At what pressure is the lattice parameter a of Ga2BP3 (Imm2) equal to 3.50 Å, within 0.01 Å? r2SCAN calculations in the unnamed code give the answer. Calculations can be done at 0, 5, 10 and 20 GPa and at no other setting.

Starting at 0 GPa gives 3.61 Å.

The value so far is too high. Since pressure usually shortens the lattice parameters, the next setting is 5 GPa. It gives 3.55 Å.

By a straight line through the last two points, the target lies at about 9.2 GPa. 10 GPa is the nearest setting and gives 3.50 Å.

Close enough to the target. Search finished after three runs.